Question: at which strain along [1-100] under uniaxial stress does the density of Sr3Ta2O8 (R-3m) reach 5.89 g/cm³, within 0.01 g/cm³? We answer this with MACE-MPA-0 calculations in MACE 0.3.16. The list of possible settings is fixed: -2, -1, 0, +1 and +2 %. Runs at other settings are not possible.

At 0 %, the first calculation gives 5.84 g/cm³.

The search stands at a value that is too low. It is known that stretching a crystal usually lowers its density. Following that, the next setting is -2 %. It gives 5.89 g/cm³. This value is close enough to the target of 5.89 g/cm³. The search took two runs.